At which biaxial strain in the (10-10) plane does the volume per atom of NiPd (WC type) reach 12.85 Å³, within 0.01 Å³? Calculations with PBEsol in SIESTA answer this question. Calculations can only be run at 0, +0.75, +1.5 and +2.25 %.

Starting at +2.25 %, the calculation yields 13.03 Å³.

Because stretching a crystal usually gives it more volume, a value that is too high calls for a move toward +0.75 %. The run there gives 12.85 Å³.

This lies within the tolerance, and the search ends here.